At what pressure does the mean nearest-neighbour distance of Sr2HfTiO6 (P4/mmm) reach 2.1479 Å, within 0.0020 Å? We answer this with PBE calculations in SIESTA. Runs are limited to 0, 3, 6, 9 and 12 GPa, and no intermediate settings are available.

The initial calculation at 0 GPa yields 2.1595 Å. Physically, pressure usually brings the atoms closer together. As the value so far is too high, the next run was made with 6 GPa, which yields 2.1348 Å.

A straight line through the last two runs reaches the target at about 2.8 GPa. The nearest available setting is 3 GPa, which gives 2.1467 Å. The result is within the tolerance of the target value, so no further runs are needed.